Which biaxial strain in the (0001) plane gives NaHg2 (P6/mmm) a mean nearest-neighbour distance of 3.116 Å, within 0.002 Å? Runs with PBE in the unnamed code are carried out until this is settled. Each run must use one of the following settings: -1, 0, +1 and +2 %.

A first calculation is made at 0 %. The result is 3.104 Å.

The value obtained so far is too low. Since stretching a crystal usually moves its atoms apart, the next run uses +1 %, which gives 3.115 Å.

This meets the target: at +1 %, the value is 3.115 Å.